# Searching crystals of space group C2/m for a chosen formation energy

The aim was to find, among 9 crystals of space group C2/m, one whose formation energy is -1.61 eV/atom to within 0.06 eV/atom, calculating candidates one after another with PBE+U in VASP.

The table gives the known mean atomic mass of every candidate.

| candidate | mean atomic mass (u) |
|---|---|
| Li3Cr2NiO6 | 23.3 |
| MnSbO3 | 44.9 |
| Li3Cr2FeO6 | 23.1 |
| Li2Zr2MnF14 | 27.2 |
| Mn5CoO8 | 33.0 |
| RbLiFeO2 | 36.1 |
| Ti2NiAgF11 | 31.4 |
| Sr2MnP2O8 | 32.3 |
| Ba2Cd3Fe7O14 | 47.2 |

For crystals of space group C2/m, earlier results show a higher formation energy mostly where the mean atomic mass is higher, so this trend guides the search. Starting with Mn5CoO8, we obtain -1.82 eV/atom. As this falls short of the target, we moved to RbLiFeO2, a crystal with a higher mean atomic mass (36.1 u), which gives -1.67 eV/atom. The target, -1.61 eV/atom, is thus matched within the tolerance, and the search ends with this crystal after two runs.